**Finding a crystal with a given density of states near the Fermi level among crystals that contain tungsten**

The task: find one of 8 crystals that contain tungsten whose density of states near the Fermi level is 0.17 states/eV per atom, within 0.01 states/eV per atom. We calculate candidates one by one with r2SCAN+D3(BJ) in the unnamed code.

The mean atomic mass needs no new calculation. The table shows it for each candidate.

```
candidate         structure  mean atomic mass (u)
KWO3       cubic perovskite                    54
Al5W                    R32                    53
LiWO3                  R-3c                    48
WSiO4                  Cmmm                    46
TaWMoS6                  Cm                    73
TaWMoS6                P3m1                    73
TaWAs2Cl2             P-6m2                    98
NaWO3      cubic perovskite                    51
```

Earlier results for crystals that contain tungsten show that those with a higher mean atomic mass mostly have a higher density of states near the Fermi level. We use this to guide the choice.

Candidate one is LiWO3. The calculation gives 0.27 states/eV per atom. We need a lower value, so we move to a lower mean atomic mass. WSiO4 has 46 u and gives 0.17 states/eV per atom. That matches the target of 0.17 states/eV per atom, and we stop here after two runs.